Calculations with MACE-MPA-0+D3(BJ) in MACE are carried out on 9 crystals of three elements, one at a time, to find one with a transverse speed of sound of 1.329 km/s, within 0.100 km/s.

For all candidates, the volume per atom has already been calculated. The values are collected below.

```
candidate,volume per atom (Å³)
GaP3O9 (Cc),12.18
Cs2PbSe3 (C2/m),39.95
CdHg4Te5 (Imm2),35.30
HfZnO3 (R3c),11.71
Ce3SnO8 (C2/m),12.84
CaHgO2 (R-3m),17.44
Mg4Zn3O7 (R3m),9.60
Na3SbS4 (I-43m),22.22
Ca2PtO4 (Pbam),12.50
```

Previous calculations on crystals of three elements show a tendency for the transverse speed of sound to be lower when the volume per atom is larger. This tendency informs the choice of the next candidate.

The first candidate is Ca2PtO4, whose transverse speed of sound comes out as 2.917 km/s. Being above the target, this result points to a crystal with a larger volume per atom. Na3SbS4, whose volume per atom is 22.22 Å³, gives 1.731 km/s. This is too high, so a crystal with a larger volume per atom is chosen next: CdHg4Te5, with a volume per atom of 35.30 Å³. It gives 1.304 km/s. With this result the search is complete after three runs. The crystal matches 1.329 km/s within the tolerance.